For Zr2CN (C2/m), we searched for the strain along [010] under uniaxial stress at which the density equals 6.883 g/cm³ to within 0.005 g/cm³, using MACE-MPA-0 as implemented in MACE 0.3.16. Runs could be performed only at -2.4, -1.6, -0.8 and 0 %.

We started at 0 %, which gives 6.818 g/cm³. Our value is too low. We know that stretching a crystal usually lowers its density, so the next setting to try is -1.6 %, and it yields 6.882 g/cm³. This value is close enough to the target of 6.883 g/cm³, and no further runs are needed.